Search among 14 crystals of space group P4/nmm for a bulk modulus of 63.1 GPa, within 10.0 GPa. Each candidate is calculated separately with PET-OMAD-S, using UPET 0.3.1. The following table lists the mean nearest-neighbour distance of each candidate, known from earlier calculations.

| candidate | mean nearest-neighbour distance (Å) |
|---|---|
| TiCu | 2.5648 |
| CaZnSbF | 2.5358 |
| TaWN | 2.1831 |
| MoSiAs | 2.5549 |
| WMoO6 | 1.8160 |
| NaMgBi | 3.0530 |
| TiAgSi2 | 2.6231 |
| NaCdSb | 3.0189 |
| CaAgTeF | 2.6273 |
| HfAg | 2.8546 |
| LiBe2SiGe | 2.3612 |
| HfTaC2 | 2.2277 |
| KCdSb | 3.1401 |
| SrZnAsF | 2.5094 |

Within crystals of space group P4/nmm, earlier results show that candidates with a larger mean nearest-neighbour distance mostly have a lower bulk modulus. The next candidate is chosen accordingly.

LiBe2SiGe is calculated first and gives 74.0 GPa.

The value is above the target. The next candidate, SrZnAsF, has a larger mean nearest-neighbour distance of 2.5094 Å and yields 56.6 GPa.

The tolerance is met, and the search ends with this crystal.